For HfRu (CsCl type), the task is to tune the biaxial strain in the (110) plane until the volume per atom is 16.059 Å³ to within 0.030 Å³. The calculations were done with PBEsol in VASP 6.6.1. We can only run at -3, -2, -1 and 0 %, which means the closest match among those is the best we can report.

I started at 0 % and got 16.441 Å³.

As the value is too high and stretching a crystal usually gives it more volume, the search shifts to -1 %. That run gave 16.254 Å³.

Drawing a straight line through the last two results puts the target at roughly -2.0 %. The closest available setting, -2 %, gives 16.063 Å³.

Good enough, as it's inside the tolerance, and the search ends there.

Here is the complete set of runs in the order they were made:

| strain (%) | volume per atom (Å³) |
|---|---|
| 0 | 16.441 |
| -1 | 16.254 |
| -2 | 16.063 |